Using UPET 0.3.1 and PET-MAD-S 1.6, the mean nearest-neighbour distance is calculated for candidates from a set of 15 crystals of four elements, one at a time, until a value within 0.030 Å of 1.691 Å is found. The mean atomic mass of each candidate is already known and is listed below.

| candidate | mean atomic mass (u) |
|---|---|
| AlGa2In3As6 (P3m1) | 80.03 |
| CsLiMoSe4 (F-43m) | 78.81 |
| GeSnSb2Te5 (Cm) | 119.21 |
| CuAgAuSn (P3m1) | 121.77 |
| Sc2GaInN4 (P4mm) | 41.31 |
| Mg3Hg2SeS4 (R3m) | 68.13 |
| La2CdPd4Pb (P-3m1) | 127.89 |
| CuAgPdGe (F-43m) | 87.62 |
| Al2GaSbAs2 (P3m1) | 65.88 |
| Ta2NbWO6 (Cm) | 73.46 |
| Al2GaInP4 (P-4m2) | 45.30 |
| ScGa2InN4 (R-3m) | 44.41 |
| CdCu2SiSe4 (Aem2) | 72.93 |
| Hf2NbCN2 (Imm2) | 81.65 |
| Al3GaB2N6 (P31m) | 21.36 |

For crystals of four elements, earlier results indicate that mean atomic mass and mean nearest-neighbour distance mostly rise together: a higher mean atomic mass goes with a larger mean nearest-neighbour distance. This relation is used to select candidates.

Candidate 1: ScGa2InN4. Calculated mean nearest-neighbour distance: 2.174 Å.

Since the value exceeds the target, the search moves to a lower mean atomic mass. Al3GaB2N6, at 21.36 u, gives 1.704 Å.

This crystal is the one sought, and the search ends.